Goal: among 9 crystals of space group Pmn2_1, find one with an electron–phonon coupling constant of 0.554 within 0.007. The electron–phonon coupling constant is computed with PBEsol in the unnamed plane-wave code for one candidate after another. The table below lists the Drude plasma energy of each candidate from earlier calculations.

| candidate | Drude plasma energy (eV) |
|---|---|
| WMoC | 5.986 |
| TiWN | 4.664 |
| PtSnSb | 4.773 |
| ZrTiN | 3.700 |
| HfTiN | 3.691 |
| CuSnSb | 6.039 |
| VWC | 4.832 |
| NbWC | 5.184 |
| AuSnSb | 4.833 |

Earlier results for crystals of space group Pmn2_1 show that those with a higher Drude plasma energy mostly have a larger electron–phonon coupling constant. I used this to guide the choice. For NbWC, the first candidate, I get 0.429. The value lies below the target, which points to a higher Drude plasma energy. The next candidate is CuSnSb, with 6.039 eV, and it yields 0.552. That is within tolerance of the target, so this is the crystal the search was for.